# Search over pressure for a target density of Zr3Fe4Sb2 (P-62m)

The aim is to find the pressure at which Zr3Fe4Sb2 (P-62m) has a density of 8.614 g/cm³, within 0.020 g/cm³. Each run is a PBEsol calculation in GPAW 26.7.0. Calculations are limited to 0, 1.5, 3, 4.5 and 6 GPa.

Run 1, at 0 GPa: 8.376 g/cm³. Value too low. The correction follows from the fact that pressure raises the density, so 1.5 GPa is run next and gives 8.455 g/cm³.

The last two results, joined by a straight line, reach the target at about 4.5 GPa. At 4.5 GPa, the nearest available setting, the result is 8.606 g/cm³. That meets the target of 8.614 g/cm³. Search complete.